At which biaxial strain in the (001) plane does the density of TiCu (P4/nmm) come to 6.531 g/cm³, within 0.007 g/cm³? Calculations with PBEsol in GPAW answer this. The accessible settings are limited to 0, +0.75, +1.5 and +2.25 %.

At 0 %, the first result is 6.668 g/cm³. The current value is too high. Since stretching a crystal usually lowers its density, the next run uses +0.75 %. It gives 6.625 g/cm³. Drawing a straight line through the last two points puts the target near +2.39 %. The run at +2.25 %, the closest available setting, gives 6.529 g/cm³. This satisfies the tolerance, so no further runs are needed. Total: three runs.

All runs described above are listed below in the order in which they were made.

| strain (%) | density (g/cm³) |
|---|---|
| 0 | 6.668 |
| 0.75 | 6.625 |
| 2.25 | 6.529 |